The target is a density of 16.96 g/cm³ for Ta (bcc), within 0.01 g/cm³. The setting to vary is biaxial strain in the (001) plane. Each run uses PBEsol in SIESTA. The settings at which a calculation may be performed are restricted to -0.5, 0, +0.5 and +1 %.

The first run is at −0.5 %. It gives 17.10 g/cm³. So far the result was too high. It is known that stretching a crystal usually lowers its density. That pointed to +0.5 % as the next setting. The run gave 16.96 g/cm³. The value is close enough to the target. No further runs are needed.